### Search over pressure for a wanted band gap of BeSO4 (I-4)

Calculations with revPBE in GPAW were used to find the pressure at which BeSO4 (I-4) has a band gap of 7.52 eV, within 0.02 eV. The crystal structures had been relaxed with PBE before these calculations were made. Runs can only be carried out at the following settings: 0, 2, 4, 6 and 8 GPa.

At 0 GPa, the first run gave 7.14 eV. Since the first run already used an extreme setting and its value came out too low, the search could only continue in one direction. The next run was made at 4 GPa, which gave 7.39 eV. A linear estimate from the last two runs puts the target at about 6.1 GPa, so the nearest setting available, 6 GPa, was used next. It gave 7.49 eV. The direction was right but the step too short, so the search went on to 8 GPa, which gave 7.57 eV. The target of 7.52 eV could not be met within the tolerance. It falls between the results for 6 GPa and 8 GPa, two neighbouring settings, and of these 6 GPa is closer, with 7.49 eV. Interpolating linearly between the two results places the target at about 6.7 GPa.

The table below gives every run mentioned above, in the sequence in which it was carried out.

```
pressure (GPa)  band gap (eV)
0                        7.14
4                        7.39
6                        7.49
8                        7.57
```